This search asks at which biaxial strain in the (001) plane the density of Al2GaInN4 (Cm) reaches 5.113 g/cm³, within 0.010 g/cm³. SevenNet-0 calculations in SevenNet answer it. A run is possible at -2, -1, 0, +1 and +2 %, and at no setting in between or beyond.

Starting at +2 %, the calculation gives 4.886 g/cm³.
The current value is too low, and stretching a crystal usually lowers its density. The search therefore continues with +1 %, where it finds 4.940 g/cm³.
From a linear estimate through the last two points, the target lies near -2.2 %. We take -2 %, the nearest setting, and get 5.116 g/cm³.
The target, 5.113 g/cm³, is reached within the tolerance, and the search stops.